Which of 11 films that contain zinc has a surface energy of 0.58 J/m², within 0.04 J/m²? To find out, we run SevenNet-l3i5+D3(BJ) calculations in SevenNet, one candidate per run. So we start from what earlier calculations give for the mean nearest-neighbour distance of each candidate:

```
candidate        crystal structure    film  mean nearest-neighbour distance (Å)
ZrZnO3(11-20)                  R3c  10.6 Å                                1.988
InGaZnO4(11-20)                R3m   6.6 Å                                1.953
Zn5TeSe2S2(100)              I-4m2   8.1 Å                                2.374
MgZn3O4(010)                    Cm   8.1 Å                                1.940
Zn3CdO4(11-20)                P3m1   6.7 Å                                1.958
ZnCdTe2(11-20)                 R3m   4.4 Å                                2.642
MgZnCdO3(100)               P2_1/m   5.5 Å                                2.028
MgZn2O3(010)                  Imm2  19.6 Å                                1.959
Zn4Se3S(11-20)                 R3m   5.9 Å                                2.366
MgZnF4(100)                   Cmmm   6.7 Å                                1.978
Mg2ZnHgSe4(010)                 Cm   8.4 Å                                2.494
```

We can lean on earlier results here. For films that contain zinc, a larger mean nearest-neighbour distance mostly comes with a lower surface energy.

The first candidate is Mg2ZnHgSe4(010), and it gives 0.48 J/m². The result lies below the target. The next candidate therefore has a smaller mean nearest-neighbour distance, namely Zn5TeSe2S2(100) at 2.374 Å, and gives 0.57 J/m². Here we have it: this crystal is the one we wanted.